We have 11 crystals that contain rubidium and want the one whose band gap is 5.51 eV, within 0.20 eV. Each candidate gets its own LAK calculation in VASP, one after another. The crystal structures were relaxed beforehand with PBEsol, and these calculations start from those structures. Here is the mean atomic mass for each candidate, known before we start:

```
candidate           mean atomic mass (u)
Rb2NiO2 (I4/mmm)                    52.3
Rb2SrSnIBr5 (Pmmm)                  90.4
Rb2Ge2I3Br3 (Cm)                    93.7
RbScO2 (R-3m)                       40.6
RbCuO (I4/mmm)                      55.0
RbNaMgF4 (P4/mmm)                   29.8
RbTlO (P4/nmm)                     101.9
Rb2GeSe3 (C2/m)                     80.1
RbCl (rock salt)                    60.5
Rb2IBrO6 (Cm)                       47.4
Rb2CuBr2Cl2 (Cmce)                  66.5
```

What guides the choice is a trend in earlier results for crystals that contain rubidium: where the mean atomic mass is higher, the band gap is mostly smaller.

First up is Rb2SrSnIBr5, which gives 1.57 eV.

We're below the target, so we pick RbScO2, whose mean atomic mass of 40.6 u is lower. That gives 3.94 eV.

Since that is too low, RbNaMgF4, with a lower mean atomic mass of 29.8 u, is next. Result: 5.59 eV.

So this is the crystal we were looking for.